The task is to find the biaxial strain in the (001) plane that gives Zr2SiGeO8 (I-4) a density of 5.776 g/cm³ within 0.009 g/cm³. Each run is a PBEsol calculation in ABINIT 10.8.3. Calculations can only be done at -3, -2, -1 and 0 %.

I started at 0 %, which gives 5.650 g/cm³. So far the value is too low. The next setting follows from the fact that stretching a crystal usually lowers its density, which points to -1 %. Its result is 5.713 g/cm³.

The straight line through the two most recent points crosses the target at about -2.0 %. Running at -2 %, the nearest option, gives 5.775 g/cm³. That is within the tolerance, so the search stops here.

The runs from the description above, listed in the order they were done:

```
strain (%)	density (g/cm³)
0	5.650
-1	5.713
-2	5.775
```